### Screening crystals of space group Pmm2 for a target formation energy

Calculations with PBE in VASP, done for one candidate at a time, are used to find which of 12 crystals of space group Pmm2 has a formation energy of −2.2263 eV/atom, within 0.0900 eV/atom.

Earlier calculations give the following values of mean nearest-neighbour distance for the candidates.

| candidate | mean nearest-neighbour distance (Å) |
|---|---|
| LiNbSO | 2.0805 |
| Ni6Si5Ge | 2.3434 |
| Ga3InAs3N | 2.2577 |
| AlCuRh2 | 2.5987 |
| CoNiCuPd | 2.5104 |
| Fe2CoNi2Pt3 | 2.5966 |
| RhRu11 | 2.6487 |
| LaTaPb2O6 | 2.0986 |
| KNaTaNbO6 | 2.0983 |
| ZrHfH2 | 2.0215 |
| NiCuAgSn | 2.6858 |
| Co4Ni2Cu5Pt | 2.5029 |

In earlier results for crystals of space group Pmm2, those with a larger mean nearest-neighbour distance were mostly the ones with a higher formation energy. This is used to pick the next candidate. The search begins with KNaTaNbO6, which gives −2.6015 eV/atom. This is too low, so a crystal with a larger mean nearest-neighbour distance comes next: Ga3InAs3N, whose mean nearest-neighbour distance is 2.2577 Å. It gives −0.1995 eV/atom. Linear estimate from the last two results: a mean nearest-neighbour distance of about 2.1232 Å. Nearest among those left is LaTaPb2O6 with 2.0986 Å. Its result is −2.2731 eV/atom. That is close enough to −2.2263 eV/atom, so the search stops after three runs.